We want to find the share of Sb replaced by As at which GaSb (zinc blende) has a mean nearest-neighbour distance of 2.65 Å, allowing 0.01 Å either way. Each run is a calculation with WC in GPAW 26.7.0. Runs are available at 0, 25, 50, 75 and 100 % and at no other settings.

The first run, at 100 %, gives 2.46 Å. The value from the first run, made at the end of the range, is too low. The remaining settings all lie on one side, so 75 % comes next. It yields 2.50 Å. That was a step the right way but too small. Going on to 25 % gives 2.56 Å. We are closer but not there yet. A run further on, at 0 %, gives 2.65 Å. That is within the tolerance, and no further runs are needed.